The lattice parameter a of ZnTe (wurtzite) was to be brought to 3.94 Å, within 0.03 Å, by choice of the share of Te replaced by S. The runs used PBEsol in VASP. Only the settings 0, 16.7, 66.7, 83.3 and 100 % were available for the runs.

The run at 16.7 % came first and gave 4.20 Å. The value was too high. With only one run, the direction was unknown, so a second run followed at 66.7 %, giving 3.94 Å. That met the target of 3.94 Å within the tolerance, so the search stopped.